The aim is to find which of 12 crystals of space group Pmm2 has a band gap of 1.06 eV, within 0.10 eV. The band gap is calculated with r2SCAN in the unnamed code, one candidate at a time. The calculations start from structures that had previously been relaxed with r2SCAN+rVV10. The following table lists the candidates together with their known mean atomic mass.

| candidate | mean atomic mass (u) |
|---|---|
| Si7C9 | 19.0 |
| HfSi2GeO8 | 36.3 |
| HfTi2GeO8 | 39.6 |
| MgSn5O6 | 59.5 |
| HfNb2GeO8 | 47.1 |
| AlBN2 | 16.5 |
| MgGe4SnO6 | 44.1 |
| MgGe5O6 | 40.3 |
| NbMoSe3S | 76.3 |
| MgGeSn4O6 | 55.6 |
| NbWSe3S | 91.0 |
| Nb2WMoSe6S2 | 83.6 |

Among crystals of space group Pmm2, a higher mean atomic mass has mostly gone together with a smaller band gap in earlier results, and the search uses this as a guide. We begin with Nb2WMoSe6S2, for which the calculation gives 0.00 eV. The value is below the target. The next candidate therefore has a lower mean atomic mass: MgSn5O6, at 59.5 u, gives 0.21 eV. Since the last result is too low, MgGe4SnO6 is chosen next for its lower mean atomic mass of 44.1 u. The calculation gives 0.64 eV. A straight line through the last two results puts the target at a mean atomic mass of about 29.1 u. Of the crystals left, HfSi2GeO8 comes nearest (36.3 u), and it gives 3.91 eV. Joining the last two results with a straight line points to a mean atomic mass of about 43.1 u. Among those still untried, MgGe5O6 (40.3 u) is nearest, and its result is 0.84 eV. The result lies below the target, so the next choice is HfTi2GeO8, with a lower mean atomic mass of 39.6 u. This gives 2.83 eV. The closest that any computed crystal came was 0.84 eV, for MgGe5O6. The earlier results and the search rule suggest that a crystal meeting the target of 1.06 eV would have a mean atomic mass between 39.6 u and 40.3 u. As no untried candidate lies between these two values, the search ends at this point with no crystal found.